A search among crystals of three elements for a given volume per atom

To find a crystal among 11 crystals of three elements whose volume per atom equals 17.405 Å³ within 0.800 Å³, we calculated the volume per atom candidate by candidate using LDA in CP2K. The mean atomic mass of each candidate is already known and is listed in the following table.

| candidate | structure | mean atomic mass (u) |
|---|---|---|
| Al2CoCu | P4/mmm | 44.11 |
| MoSiC2 | P-4m2 | 37.01 |
| In2GeTe4 | R3m | 116.10 |
| ZnGeO3 | R3c | 37.20 |
| K3Na5S4 | P-43m | 30.04 |
| Co2NiGe6 | P-3m1 | 68.04 |
| Si5GeC6 | P31m | 23.76 |
| Co2Sn3Pb | Fmm2 | 113.53 |
| MgAl2O4 | spinel | 20.32 |
| Zr2SiAs | Pmn2_1 | 71.36 |
| ZnSnSb2 | P-4m2 | 106.90 |

Since earlier results for crystals of three elements show that a larger volume per atom is mostly found where the mean atomic mass is higher, the search was directed accordingly. We began with Si5GeC6, for which the calculation yields 10.303 Å³. The value falls short of the target, and we therefore selected Co2NiGe6, whose mean atomic mass of 68.04 u is higher. Its calculation gives 14.274 Å³. A straight line through the last two results puts the target at a mean atomic mass of about 102.95 u. Of the candidates left, ZnSnSb2 comes nearest, with 106.90 u. It gives 30.070 Å³. A straight line through the last two results puts the target at a mean atomic mass of about 75.74 u. Of those left, Zr2SiAs comes nearest (71.36 u), and it gives 17.503 Å³. This candidate is accordingly the crystal in question, which brought the search to an end.